## Matching a wanted maximum zone-centre phonon frequency without LO shift among crystals of space group P-4m2 that contain tin

We search 12 crystals of space group P-4m2 that contain tin for a maximum zone-centre phonon frequency without LO shift of 441.62 cm⁻¹, allowing a deviation of 20.00 cm⁻¹. The calculations, one candidate at a time, use SevenNet-l3i5 in SevenNet.

For each candidate we already know the mean atomic mass, as listed below.

```
candidate      mean atomic mass (u)
ZrSnSe4                        87.6
HfSnN2F2                       60.5
SiGeSn2                        84.5
Zn3Sn2PbP6                     68.9
Li4Ti2SiSnO10                  23.9
GeSnC14                        22.5
ZrHf2SnO8                      57.9
LiAgSnN2                       52.3
CdSnP2                         73.3
HfSnO4                         60.2
GeSn2C                         80.5
Hf3SnS8                        75.9
```

Since earlier results for crystals of space group P-4m2 that contain tin show that those with a higher mean atomic mass mostly have a lower maximum zone-centre phonon frequency without LO shift, we let the mean atomic mass guide our choice.

We start with Zn3Sn2PbP6, whose maximum zone-centre phonon frequency without LO shift comes out as 316.41 cm⁻¹.

The result lies below the target. Following the rule of thumb, we pick a crystal whose mean atomic mass is lower, namely ZrHf2SnO8 (57.9 u), and obtain 663.61 cm⁻¹.

From the last two results, a linear estimate gives a mean atomic mass of roughly 64.9 u. Among the candidates left, HfSnN2F2 is nearest with 60.5 u. The result is 608.96 cm⁻¹.

After three runs, the search ends without a match. Judging by the results so far and the rule that guided the search, the crystal we want should have a mean atomic mass between 60.5 u and 68.9 u, yet none of the untried candidates falls in that range. The closest result was that of Zn3Sn2PbP6, at 316.41 cm⁻¹.